The biaxial strain in its plane is sought at which Bi4Te3S3 (single layer) has an electron affinity of 5.227 eV, to within 0.010 eV. The electron affinity is calculated with PBEsol using VASP. Calculations are available only at the following settings: 0, +0.8, +1.6 and +2.4 %.

Starting at 0 %, the calculation returns 5.065 eV. The first run used the extreme setting at one end of the available range, and its value was already too low. Only settings on one side of it could therefore raise the value, and the next run used +0.8 %, which gave 5.149 eV. From a straight line through the two latest runs, the target lies at about +1.54 %. The nearest setting available is +1.6 %. It gives 5.233 eV. The run at +1.6 % gives 5.233 eV, which meets the target of 5.227 eV. The search took three runs.